Search over biaxial strain in the (001) plane for In2SiGeO7 (Cm): the effective hole mass should come to 1.88 mₑ within 0.01 mₑ. Calculations: PBE+D3, SIESTA. The crystal structures had been relaxed with PBEsol before these calculations. Only the settings -3, -2, -1 and 0 % are open for runs.

Run 1 at 0 % yields 2.10 mₑ.

First run at an extreme setting: the value is too high. All remaining settings lie on one side of it. Next is −1 %, with a result of 1.99 mₑ.

A straight line through the last two runs reaches the target at about −2.0 %. Nearest available setting: −2 %, giving 1.88 mₑ.

That lies close enough to the target of 1.88 mₑ, and the search stops here after three runs.